To identify a crystal with a band gap of 0.7 eV (tolerance 0.1 eV) among 8 crystals of four elements, r2SCAN calculations were run in VASP 6.6.1 for one candidate at a time.

The mean atomic mass was already known for every candidate and is listed below.

| candidate | structure | mean atomic mass (u) |
|---|---|---|
| Mo3Ge2PbC2 | Cmm2 | 83.0 |
| KGe2BiO6 | I-42m | 48.9 |
| YSc6GaN8 | C2 | 33.8 |
| Al2GaSb2N | P3m1 | 63.5 |
| Ru8Ge2BP | I4mm | 83.0 |
| ZnAg2SnS4 | I-42m | 66.0 |
| TiV2WO8 | P2 | 38.5 |
| Mg2ZnCdO4 | Pmm2 | 36.3 |

Candidates were selected using the trend found earlier for crystals of four elements: a higher mean atomic mass mostly came with a smaller band gap.

The first candidate was Mg2ZnCdO4, for which the band gap came out as 1.9 eV. The result was too high, so a crystal with a higher mean atomic mass was chosen next: ZnAg2SnS4, with a mean atomic mass of 66.0 u. It gave 0.7 eV. This matched the target of 0.7 eV within the tolerance, so this crystal was the one being looked for.